## Selection of a crystal from crystals that contain potassium for a set band gap

Among 10 crystals that contain potassium, a crystal with a band gap of 2.4 eV, to within 0.1 eV, was sought. Candidates were calculated one after another with PBE, using SIESTA 5.4.2.

Values of the formation energy for each candidate were available from earlier calculations and are listed in the following table.

| candidate | structure | formation energy (eV/atom) |
|---|---|---|
| KScNb2O6 | P4/mmm | -2.622 |
| KTi2TaO6 | P4mm | -2.655 |
| K2GeBr6 | P4/mnc | -1.414 |
| K2La2Zr3O10 | I4/mmm | -3.183 |
| K3SbSe4 | R3c | -0.935 |
| KLuAg8Sb4 | C2/m | -0.142 |
| KLiTa2S6 | R3 | -1.103 |
| K2LiAlF6 | Fm-3m | -3.330 |
| KSrLaWO6 | F-43m | -2.676 |
| KScFe2O4 | P4/mmm | -1.915 |

In earlier results for crystals that contain potassium, crystals whose formation energy was higher mostly had a smaller band gap. Candidates were chosen with this in mind.

The first calculation, for K2LiAlF6, yielded 7.4 eV. As the value exceeded the target, the next candidate was KLiTa2S6, whose formation energy was higher at -1.103 eV/atom. The result was 0.9 eV. A linear estimate based on the last two results gave a formation energy of about -1.617 eV/atom. The candidate K2GeBr6, with -1.414 eV/atom, was closest and resulted in 0.8 eV. The outcome for K2GeBr6 did not follow the rule of thumb, showing that the formation energy was only a partial guide, and the search continued. To raise the result, a candidate with a lower formation energy was selected, namely KScFe2O4 (-1.915 eV/atom). It gave 0.0 eV. The result for KScFe2O4 moved away from the target, contrary to the rule of thumb, which showed that the formation energy was not the only factor. As the value fell short of the target, the next candidate was KSrLaWO6, whose formation energy was lower at -2.676 eV/atom. The result was 2.4 eV. The value agreed with the target of 2.4 eV, so this crystal was taken as the one sought.